Searching crystals that contain silicon for a wanted minimum direct gap

The goal is to find, among 14 crystals that contain silicon, one with a minimum direct gap of 1.3 eV to within 0.2 eV. We compute the minimum direct gap candidate by candidate, using r2SCAN in VASP. Just so it's clear where the structures come from, they had been relaxed with PBEsol beforehand, not with the method used for these values.

What we have to start with is the mean atomic mass of each one:

<table>
<tr><th>candidate</th><th>structure</th><th>mean atomic mass (u)</th></tr>
<tr><td>Si2SnO6</td><td>C2</td><td>30.1</td></tr>
<tr><td>LaNbSi2O8</td><td>I-4m2</td><td>34.7</td></tr>
<tr><td>HfSi2GeO8</td><td>Cmm2</td><td>36.3</td></tr>
<tr><td>HfSiSn2O8</td><td>Cmm2</td><td>47.7</td></tr>
<tr><td>MgSiP2</td><td>Pna2_1</td><td>28.6</td></tr>
<tr><td>SiGe2CN4O2</td><td>P1</td><td>27.3</td></tr>
<tr><td>K2SiSnCO7</td><td>P2_1/m</td><td>29.1</td></tr>
<tr><td>Mg2SiSnO6</td><td>R3</td><td>29.1</td></tr>
<tr><td>Hf3SiO8</td><td>C2/m</td><td>57.6</td></tr>
<tr><td>SiGe</td><td>I-4m2</td><td>50.4</td></tr>
<tr><td>ZrSiO4</td><td>C2</td><td>30.6</td></tr>
<tr><td>Ru2Si3</td><td>P-4c2</td><td>57.3</td></tr>
<tr><td>SiO2</td><td>I4/mmm</td><td>20.0</td></tr>
<tr><td>Hf2SiGeO8</td><td>Cmmm</td><td>48.8</td></tr>
</table>

Going by earlier results for crystals that contain silicon, those whose mean atomic mass is higher mostly have a minimum direct gap that is smaller. That steers the next pick. Starting with HfSi2GeO8, we get a minimum direct gap of 3.4 eV. The value is too high. A crystal with a higher mean atomic mass is taken next, Hf2SiGeO8 (48.8 u), and gives 2.2 eV. That is too high, so a crystal with a higher mean atomic mass comes next: Ru2Si3, with a mean atomic mass of 57.3 u. It gives 0.5 eV. From a straight line through the last two results, we'd want a mean atomic mass around 53.3 u. That points to SiGe (50.4 u), with a result of 0.7 eV. So this is where the search ends up after four runs. From the results so far and the rule we used to steer it, the crystal we want should have a mean atomic mass between 48.8 u and 50.4 u, with 1.3 eV as the goal. None of the candidates we haven't tried yet falls inside that range. The closest result was for SiGe, at 0.7 eV.